The aim was to find, among 10 crystals of three elements, a crystal whose transverse speed of sound equals 2.763 km/s to within 0.090 km/s. Each candidate was calculated in turn using PET-MAD-S 1.6 in UPET 0.3.1. Earlier calculations provide the mean nearest-neighbour distance of each candidate. These are collected in the following table.

```
candidate  structure  mean nearest-neighbour distance (Å)
Zn6Se5S           Cm                               2.4167
Ti2SiN      P6_3/mmc                               2.2313
In8AsP7           Cm                               2.5596
Ba2SnAs2      Cmc2_1                               2.9451
NbMoTe3       P2_1/m                               2.7254
ScInN2          C2/m                               2.2620
TiCu4Ir        F-43m                               2.4990
ZnAl3Ga4          Cm                               2.4990
HfTiC2        P4/nmm                               2.1803
In6PN5          P3m1                               2.1882
```

Among crystals of three elements, earlier results show that a larger mean nearest-neighbour distance generally goes with a lower transverse speed of sound. This trend guided the choice of candidates.

For the first candidate, HfTiC2, the calculation gave 4.388 km/s. The result lies above the target. The next candidate, TiCu4Ir, has a larger mean nearest-neighbour distance (2.4990 Å) and gave 2.833 km/s. This crystal thus satisfies the target of 2.763 km/s and concludes the search.